Biaxial strain in its plane needed for a chosen film height in ZrHfSnS6 (single layer)

The film height of ZrHfSnS6 (single layer) should come to 2.829 Å, give or take 0.009 Å. We vary the biaxial strain in its plane and compute the film height with MACE-MPA-0 in MACE 0.3.16. Calculations exist for -1.2, 0, +1.2 and +2.4 % and for no other settings.

First run: 0 %, giving 2.897 Å.

The result is above the target. A single run cannot tell the direction, so the next one is at +2.4 %. It gives 2.812 Å.

Between 0 % and +2.4 % the value crosses the target. The next run, at +1.2 %, gives 2.855 Å.

Neighbouring settings +1.2 % and +2.4 % bracket the target of 2.829 Å. Neither result is close enough. The nearer one is +2.4 %, with 2.812 Å. A straight line between them meets the target at about +1.9 %.